Search over biaxial strain in the (0001) plane for a target in-plane stress of Fe4Si3Ge (R3)

At which biaxial strain in the (0001) plane does the in-plane stress of Fe4Si3Ge (R3) come to 4.078 GPa, within 0.900 GPa? Runs with PBEsol in VASP 6.6.1 were made to find out. Runs were possible only at the following settings: -2, -1, +1 and +2 %.

The first run, at +2 %, gave 8.573 GPa.
The result up to this point was too high, and more stretching needs more tensile stress. The search therefore went on with +1 %, which gave 4.488 GPa.
The result fell within the tolerance, and no further runs were needed.